Task: find which of 11 films that contain germanium has an electron affinity of 6.2 eV within 0.1 eV, calculating the electron affinity with PBE+D3(BJ) in VASP 6.6.1 for one candidate at a time. Structures: relaxed with PBE before these calculations. From earlier calculations, the candidates have the following band gaps.

```
candidate       crystal structure                              film  band gap (eV)
GeO2(0001)                 P3_221                             5.8 Å           2.02
Ge2N2O(110)                  Imm2                            11.8 Å           1.69
SnGeSiC(11-20)               P3m1                             3.8 Å           0.75
SrCaGe(001)                  Pnma                            18.4 Å           0.15
Ge2SnPb(11-20)               P3m1                             4.5 Å           0.37
Ge5Sn5H4(110)                   –  11 Å, H-capped, H at the surface           0.33
Si3GeC2(100)                 Imm2                             9.7 Å           0.55
Ge3N4(0001)                P6_3/m                             4.7 Å           0.41
ZnGeP2(110)                 I-42d                             7.8 Å           0.72
Si2GeSn3(010)                Imm2                   8.6 Å, H-capped           0.18
Si2Ge2SnC(010)                 Cm                             7.4 Å           0.30
```

Earlier results for films that contain germanium show that those with a larger band gap mostly have a larger electron affinity. This guides the choice.

The first run, for Ge5Sn5H4(110), gives 4.1 eV. Too low. Next is Ge2N2O(110), whose band gap is larger (1.69 eV). Result: 5.1 eV. Too low, hence GeO2(0001), with band gap 2.02 eV, which is larger. It gives 6.2 eV. So this crystal is the one sought.